## Finding a target maximum zone-centre phonon frequency without LO shift among crystals that contain zirconium

Goal: a maximum zone-centre phonon frequency without LO shift of 354 cm⁻¹, to within 10 cm⁻¹. The candidates are 13 crystals that contain zirconium. PET-MAD-S 1.6 calculations in UPET 0.3.1 are run for one at a time. From earlier calculations, we already have the bulk modulus for each candidate:

| candidate | structure | bulk modulus (GPa) |
|---|---|---|
| ZrZnCu2Se3S | P1 | 67.2 |
| ZrO2 | P4_2/nmc | 180.4 |
| Zr2RuC | P6_3/mmc | 174.8 |
| ZrMoSi3Ge | Amm2 | 143.8 |
| Zr4Al2CN | P-3m1 | 124.0 |
| ZrAg2WO6 | R-3 | 168.1 |
| ZrTiSi2Ge2 | F222 | 112.3 |
| ZrTaNb2N4 | R3m | 238.3 |
| Zr2HfN3 | C2/m | 212.0 |
| ZrMoCN | P3m1 | 243.7 |
| Zr2TiNbN4 | Cmmm | 232.9 |
| ZrSnSe2S2 | Cm | 39.6 |
| ZrTiTa4Si12 | P2 | 154.8 |

For crystals that contain zirconium, earlier results help. When the bulk modulus is higher, the maximum zone-centre phonon frequency without LO shift is mostly higher as well. The choice follows this trend. Candidate one is ZrSnSe2S2. Its calculated maximum zone-centre phonon frequency without LO shift is 321 cm⁻¹. Below target, so the search turns to a higher bulk modulus. ZrZnCu2Se3S has 67.2 GPa and gives 355 cm⁻¹. This is within the tolerance. It is the crystal we were looking for.